Biaxial strain in the (110) plane needed for a chosen volume per atom in TaFePb2O6 (P4/mmm)

The aim here is to find the biaxial strain in the (110) plane at which TaFePb2O6 (P4/mmm) has a volume per atom of 12.492 Å³, give or take 0.030 Å³. Each run uses r2SCAN in VASP. Runs can be done only at -3.6, -2.4, -1.2 and 0 %, and at no other settings.

The search opens with a run at -3.6 %. The result is 12.312 Å³. The current value is too low. It is known that stretching a crystal usually gives it more volume, so -2.4 % is the sensible next setting. It gives 12.495 Å³. This is close enough to 12.492 Å³, and the search ends.